We're looking among 8 crystals that contain zirconium for one with a density of 4.87 g/cm³, to within 0.20 g/cm³. We work through them one by one, using r2SCAN in GPAW 26.7.0.

The table below gives the mean atomic mass for all candidates, known in advance.

```json
[
  {"candidate": "ZrHfO4 (P4/mmm)", "mean atomic mass (u)": 56},
  {"candidate": "ZrHfTi2Si4Ge4 (C2)", "mean atomic mass (u)": 64},
  {"candidate": "Zr2Au (I4/mmm)", "mean atomic mass (u)": 126},
  {"candidate": "ZrHf2W3N6 (P3)", "mean atomic mass (u)": 90},
  {"candidate": "ZrTiSi2 (Pmmm)", "mean atomic mass (u)": 49},
  {"candidate": "ZrGa3 (I4/mmm)", "mean atomic mass (u)": 75},
  {"candidate": "Zr3Ti2Si3 (P6_3/mcm)", "mean atomic mass (u)": 57},
  {"candidate": "ZrMoN2 (P3m1)", "mean atomic mass (u)": 54}
]
```

Here's a helpful pattern: among crystals that contain zirconium, the mean atomic mass and the density tend to rise together. A higher mean atomic mass mostly means a higher density.

1. We start with ZrMoN2, and its density comes out at 8.04 g/cm³.
2. Too high. Next is ZrTiSi2, whose mean atomic mass is lower at 49 u, and it gives 5.00 g/cm³.

That matches the target of 4.87 g/cm³ within the tolerance, so this crystal is the one we wanted.